# Progress report: searching crystals of space group P3m1 for a chosen volume per atom

Among 12 crystals of space group P3m1, we want one with a volume per atom of 26.3 Å³, accepting a deviation of up to 0.8 Å³. The candidates are run one by one with RPBE in SIESTA 5.4.2. The candidates and their known mean atomic mass are listed in the table.

```
candidate   mean atomic mass (u)
AlGa3Sb4                    90.4
Si2C                        22.7
CsScWMoO8                   48.8
AlBP2                       24.9
Al2GaSb3                    81.5
ZnCdO2                      52.4
MgZnO2                      30.4
Rb5Ag3                      93.9
Al2GaSbAs2                  65.9
AlBN2                       16.5
ZrHfCN                      73.9
Al3PN2                      23.3
```

For crystals of space group P3m1, previous results suggest that the mean atomic mass and the volume per atom tend to rise together: a higher mean atomic mass mostly means a larger volume per atom. The search makes use of this.

For the first candidate, Rb5Ag3, the result is 57.0 Å³. The result is above the target, which points to a crystal with a lower mean atomic mass. Next is AlBP2 (24.9 u), giving 16.5 Å³. A straight line through the last two results puts the target at a mean atomic mass of about 41.6 u. Of the remaining candidates, CsScWMoO8 (48.8 u) comes nearest, and it gives 22.4 Å³. The last two results define a straight line that reaches the target at a mean atomic mass of about 64.6 u. Among those left, Al2GaSbAs2 is closest (65.9 u), and its result is 26.8 Å³. This is within the tolerance, so this crystal is the one sought.